Using B3LYP in VASP, we searched for the pressure that brings the minimum direct gap of NaLaTi2O6 (P4/mmm) to 3.918 eV, with a tolerance of 0.005 eV. The structures used here were relaxed beforehand with r2SCAN. The calculations could only be carried out at 0, 2.5, 5, 7.5 and 10 GPa, so the answer has to be read from these settings.

A first run at 2.5 GPa yielded 3.947 eV. That was higher than wanted, but one run could not show which way to go, so we probed at 0 GPa as well and found 3.918 eV. The result matches the target of 3.918 eV within the tolerance, and with two runs made the search was finished.